**A search over the pressure for a desired mean nearest-neighbour distance in GeSn (zinc blende)**

The question considered here is which pressure brings the mean nearest-neighbour distance of GeSn (zinc blende) to 2.6285 Å, to within 0.0030 Å. It is answered by calculations in GPAW with PBEsol. Runs were possible at 0, 1, 2 and 4 GPa only, and the discussion below is confined to these settings.

A first run is made at 0 GPa, yielding 2.6454 Å. At 1 GPa, the calculation gives 2.6296 Å. This setting was selected because the preceding value was too high and because pressure usually brings the atoms closer together. This lies within the tolerance, and the search therefore ends after two runs.